# Crystals that contain selenium: screening by band gap

Target: a band gap of 0.934 eV (within 0.040 eV) among 10 crystals that contain selenium. Candidates are calculated one at a time with PBE+D3 using SIESTA. Earlier calculations provide the formation energy for all candidates, as shown here.

| candidate | structure | formation energy (eV/atom) |
|---|---|---|
| InAuTeSe | P3m1 | -0.0675 |
| Ga2SeS | P-6m2 | -0.6821 |
| Hg7Se2S5 | I-4m2 | -0.3080 |
| In2SeS | P-6m2 | -0.6017 |
| Hg5Te4Se | R3m | -0.1807 |
| ZnCd5Se4S2 | P3m1 | -0.6470 |
| BiSbTe2Se | R3m | -0.2449 |
| HgPbSe2 | P3m1 | -0.3371 |
| Mg8TeSeS6 | Pm | -1.4055 |
| Bi2SeO2 | R-3m | -0.7333 |

Within crystals that contain selenium, earlier data link a higher formation energy with a smaller band gap in most cases. This guides the choice, and the rule is not applied beyond crystals that contain selenium.

Starting with InAuTeSe, the calculated band gap is 0.000 eV. Too low: the search moves to a lower formation energy, choosing In2SeS (-0.6017 eV/atom). The result is 0.325 eV. Below target, so a lower formation energy is needed. Bi2SeO2, at -0.7333 eV/atom, gives 1.037 eV. Linear estimate: a formation energy of about -0.7143 eV/atom. The nearest remaining candidate, Ga2SeS (-0.6821 eV/atom), gives 0.944 eV. With this result the crystal meets the target of 0.934 eV, after four runs in all.